Finding the strain along [110] under uniaxial stress at which GaInN2 (P-4m2) reaches a target volume per atom

The aim of this numerical experiment is to find the strain along [110] under uniaxial stress at which the volume per atom of GaInN2 (P-4m2) reaches 13.42 Å³, within 0.01 Å³, using PET-OMAD-S calculations in UPET 0.3.1. Within the present set of calculations, the setting can take only the values 0, +1, +2 and +3 %, and values in between are not accessible.

The first run, at 0 %, gives 13.34 Å³. As the current result is too low and stretching a crystal usually gives it more volume, the search continues on the side this indicates, with +2 %. That run gives 13.42 Å³. Since this falls inside the tolerance, the search ends, after two runs in total.